**In search of the right share of Rb replaced by Na: the mean nearest-neighbour distance of Rb (bcc)**

At which share of Rb replaced by Na does the mean nearest-neighbour distance of Rb (bcc) reach 4.839 Å, within 0.060 Å? Calculations with PBEsol in Quantum ESPRESSO 7.5 are used to answer this question. Calculations are available only at the following settings: 0, 33.3, 66.7, 83.3 and 100 %.

Starting at 66.7 % gives a value of 3.933 Å. Because the value is below the target and its trend is not yet known, the next run is placed at 0 %. It gives 4.821 Å. The value is acceptably close to 4.839 Å, and no further runs are required.